At which pressure does the lattice parameter a of LaP (rock salt) reach 5.98 Å, within 0.01 Å? r2SCAN calculations in the unnamed code are used to find out. Runs are available only at 0, 2, 4 and 8 GPa.

The search starts at 2 GPa, where the value is 6.02 Å.

The last result is too high. Given that pressure usually shortens the lattice parameters, the search continues with 4 GPa. The result there is 5.98 Å.

This meets the target of 5.98 Å within the allowed deviation. No further runs are needed.